The question here is simple: which strain along [001] under uniaxial stress gives FeNiPt2 (P4/mmm) a volume per atom of 13.760 Å³, to within 0.008 Å³? We answer it step by step with MACE-MPA-0 calculations in MACE 0.3.16. Only the following settings are available for the runs: -2.4, -1.2, 0, +1.2 and +2.4 %.

Our first calculation is at +2.4 %. The result is 13.940 Å³. So far the value is too high. Since stretching a crystal usually gives it more volume, the next setting to try is 0 %, which gives 13.835 Å³.

A straight line through the last two runs reaches the target at about -1.7 %. The nearest setting available is -1.2 %, which gives 13.787 Å³. The last two runs define a straight line, which crosses the target near -1.9 %. The closest setting on offer is -2.4 %. It gives 13.745 Å³. No setting meets the tolerance. The target of 13.760 Å³ falls between the results for -2.4 % and -1.2 %, which are next to each other in the list of settings. Of these, -2.4 % comes closest, giving 13.745 Å³. Drawing a straight line between the two results suggests the target would be reached at roughly -2.0 %.